### Finding a crystal with a set bulk modulus among crystals of space group P-62m

Among 12 crystals of space group P-62m, we looked for a bulk modulus of 299.5 GPa to within 10.0 GPa, calculating one candidate at a time with PET-OMAD-S in UPET. Earlier calculations had given the mean nearest-neighbour distance for every candidate, as shown in the following table.

| candidate | mean nearest-neighbour distance (Å) |
|---|---|
| Mg6Te3Se2S | 2.762 |
| NbVN2 | 2.128 |
| BaBr2 | 3.272 |
| CaInGe | 2.897 |
| Mg5Cd | 3.097 |
| BaI2 | 3.507 |
| Mg2Be9Ga | 2.297 |
| BaF2 | 2.647 |
| Rh5Mo | 2.661 |
| Hf3Ga2Cu4 | 2.514 |
| BaCl2 | 3.114 |
| NaCaP | 2.883 |

The choice followed earlier results for crystals of space group P-62m, in which a larger mean nearest-neighbour distance was mostly accompanied by a lower bulk modulus.

1. A first calculation for NaCaP gave 43.0 GPa.
2. Since the result was too low, we chose NbVN2, with a smaller mean nearest-neighbour distance (2.128 Å). Its result was 304.7 GPa.

This crystal met 299.5 GPa, which ended the search after two runs.